# Finding the biaxial strain in the (11-20) plane at which Li8PbO6 (R-3) reaches the wanted minimum direct gap

This report tracks a search for the biaxial strain in the (11-20) plane that brings the minimum direct gap of Li8PbO6 (R-3) to 4.28 eV within 0.01 eV, using HSE06@PBE in GPAW. The structures used here had been relaxed with PBEsol. Calculations can be run at -3, -2, -1 and 0 % and at no other settings.

At 0 %, the first run gives 4.21 eV. Since the first run, at an extreme setting, came out too low, settings on only one side are left. Next: -2 %, giving 4.35 eV. The last two runs, joined by a straight line, point to about -1.0 %. The nearest setting available is -1 %, which gives 4.28 eV. The target, 4.28 eV, is met within tolerance. Search complete.